Aim: to find the pressure at which the mean nearest-neighbour distance of GaInSb2 (P3m1) reaches 2.7059 Å, within 0.0020 Å. Method: PET-OMat-S calculations in UPET. Only the settings 0, 0.5, 1 and 2 GPa are available for the calculations.

Starting at 0.5 GPa, the calculation yields 2.7357 Å.

At this stage the result is too high, and pressure usually brings the atoms closer together. Setting 2 GPa is therefore run next. It gives 2.7046 Å.

That lies within the tolerance, and no further runs are needed.

An interpolation between runs places the exact value of 2.7059 Å at about 1.937 GPa.